10 crystals that contain lanthanum are candidates. Goal: density of states near the Fermi level 1.025 states/eV per atom within 0.040 states/eV per atom. The density of states near the Fermi level of each is computed in turn with SCAN in VASP 6.6.1. Before these calculations, all structures had been relaxed with r2SCAN.

Known mean atomic mass for all candidates:

| candidate | structure | mean atomic mass (u) |
|---|---|---|
| LaAu | Cmcm | 168 |
| LaRhGe3 | I4mm | 92 |
| LaIrSi3 | I4mm | 83 |
| La2Sb | I4/mmm | 133 |
| LaGe2 | I4/mmm | 95 |
| LaPtSn | half-Heusler | 151 |
| LaNi2Sn2 | I4/mmm | 99 |
| LaTiAl2O6 | P4/mmm | 34 |
| LaAl2 | P6/mmm | 64 |
| LaNi2Si2 | I4/mmm | 62 |

Among crystals that contain lanthanum, a higher mean atomic mass mostly goes with a higher density of states near the Fermi level, according to earlier results. The search uses this.

Starting with LaGe2, the calculation gives 0.418 states/eV per atom.

The value is too low. La2Sb, with a higher mean atomic mass of 133 u, comes next and gives 1.234 states/eV per atom.

Too high. Next is LaNi2Sn2, with the lower mean atomic mass of 99 u, giving 0.759 states/eV per atom.

No remaining candidate has a mean atomic mass between 99 u and 133 u, the range implied by the results so far and by the search rule. The search therefore ends without a match. Closest value: 1.234 states/eV per atom, for La2Sb.